**A search among crystals that contain molybdenum for a given longitudinal speed of sound**

This search goes through 12 crystals that contain molybdenum to find one with a longitudinal speed of sound of 5.86 km/s within 0.09 km/s. The calculations use r2SCAN in the unnamed plane-wave code, one crystal at a time. The following table lists the mean nearest-neighbour distance of each candidate, taken from earlier calculations.

| candidate | structure | mean nearest-neighbour distance (Å) |
|---|---|---|
| AgMo3 | Cu3Au type | 2.81 |
| Al10WMo | P312 | 2.74 |
| NbMo | CsCl type | 2.79 |
| RuW2MoC4 | Pmm2 | 2.17 |
| MoN | WC type | 2.18 |
| Al5CuWMo | P4/mmm | 2.66 |
| WMo2C3 | P-6m2 | 2.19 |
| MoP2 | C2/m | 2.39 |
| TiMoGe2 | P4mm | 2.67 |
| Mo2AlC | P-6m2 | 2.32 |
| CuIrWMo | Pmm2 | 2.69 |
| TiCo6Mo | P-6m2 | 2.44 |

For crystals that contain molybdenum, previous results indicate that the longitudinal speed of sound is mostly lower where the mean nearest-neighbour distance is larger. This trend is used to choose candidates.

The search begins with MoN. Its calculated longitudinal speed of sound is 8.19 km/s. That is above the target, so we choose NbMo, whose mean nearest-neighbour distance of 2.79 Å is larger. It gives 5.91 km/s. The result for NbMo, 5.91 km/s, meets the target, so the search ends here.